We searched 12 crystals that contain oxygen for one with a band gap of 5.51 eV, within 0.20 eV, computing the band gap of each candidate in turn with r2SCAN+D4 in the unnamed plane-wave code. The mean atomic mass, already known for every candidate, is listed below.

```
candidate         structure  mean atomic mass (u)
PbZrO3                 Amm2                    69
BiVO4              I4_1/amd                    54
TeO2                   Pbca                    53
BeO                wurtzite                    13
SnO                  Pmn2_1                    67
Li2ZrO3                C2/c                    26
Ag2O                  Pn-3m                    77
LiNbO3                  R-3                    30
BaZrO3     cubic perovskite                    55
SiO2               P4_12_12                    20
ZrO2                   Pnma                    41
HgCr2O4              spinel                    53
```

For crystals that contain oxygen, earlier results show a smaller band gap mostly where the mean atomic mass is higher, so this trend guides the search.

We started with LiNbO3, which gives 4.43 eV. As this falls short of the target, we moved to SiO2, a crystal with a lower mean atomic mass (20 u), which gives 6.43 eV. Joining the last two results by a straight line suggests a mean atomic mass of roughly 25 u. The closest remaining candidate is Li2ZrO3, at 26 u, which yields 4.47 eV. Taken together, the results so far and the rule guiding the search place the wanted crystal at a mean atomic mass between 20 u and 26 u, but none of the remaining untried candidates falls in that range. The closest result was that of SiO2, at 6.43 eV, so the search ends here after three runs without a match.